Target: a maximum zone-centre phonon frequency without LO shift of 1082.02 cm⁻¹ for LiPN2 (I-42d), tolerance 3.00 cm⁻¹. Variable: pressure. Calculations: PBEsol in VASP. The set of permitted settings is 0, 5, 10, 15 and 20 GPa. Runs outside this set are not possible.

The first run, at 0 GPa, gives 1036.94 cm⁻¹. The first run used an end setting of the range and the result was too low. Only settings on one side remain. The next run uses 10 GPa, which gives 1067.88 cm⁻¹. From a straight line through the two latest results, the target falls at roughly 14.6 GPa. The closest available setting is 15 GPa. It yields 1081.44 cm⁻¹. The result meets the target of 1082.02 cm⁻¹ within tolerance. The search ends after three runs.